It is to be determined at which strain along [100] under uniaxial stress the uniaxial stress of ZnBe3SeO3 (Pm) reaches 1.2 GPa, within 0.1 GPa. This is answered by calculations with SevenNet-0+D3(BJ) in SevenNet 0.13.0. The available settings are limited to -1.5, -0.75, +0.75 and +1.5 %, and no runs are possible at other values.

The first run is made at −0.75 % and gives −0.7 GPa.

The next setting is +1.5 %, since the value so far is too low and more stretching needs more tensile stress. The run with +1.5 % returns 1.2 GPa. The search therefore ends, the target of 1.2 GPa having been reached within the tolerance after two runs.